## Searching among crystals of space group P3m1 for a target Fermi velocity

Among 9 crystals of space group P3m1, we look for one with a Fermi velocity of 2.694 ×10⁵ m/s, within 0.100 ×10⁵ m/s. Each candidate is calculated in turn, using PBE in GPAW. We already have the mean nearest-neighbour distance for each candidate from previous calculations:

| candidate | mean nearest-neighbour distance (Å) |
|---|---|
| Fe2CoNi | 2.502 |
| CoNiCu2 | 2.488 |
| HfNbN2 | 2.057 |
| Mo2GeSn | 2.624 |
| PdPtSbAs | 2.693 |
| CoCuSe2 | 2.329 |
| AuPdSiSb | 2.642 |
| AlInSbN | 2.177 |
| VGaSiC | 2.031 |

The choice is guided by what earlier results show for crystals of space group P3m1, namely that a larger mean nearest-neighbour distance mostly comes with a higher Fermi velocity.

1. For the first candidate, CoNiCu2, the calculation gives 3.099 ×10⁵ m/s.
2. That is too high, so next we take a crystal with a smaller mean nearest-neighbour distance: CoCuSe2, whose mean nearest-neighbour distance is 2.329 Å. It gives 3.379 ×10⁵ m/s.
3. The result for CoCuSe2 runs against the guide and away from the target, which shows that the mean nearest-neighbour distance alone does not settle the matter. The search continues. To bring the value down, we pick AlInSbN, whose mean nearest-neighbour distance of 2.177 Å is smaller. This yields 4.553 ×10⁵ m/s.
4. This is a step in the wrong direction: AlInSbN departs from the target despite the rule of thumb. So the mean nearest-neighbour distance does not decide everything, and we carry on. To bring the value down, we pick VGaSiC, whose mean nearest-neighbour distance of 2.031 Å is smaller. This yields 2.744 ×10⁵ m/s.

This is the crystal we were looking for, and the search ends here.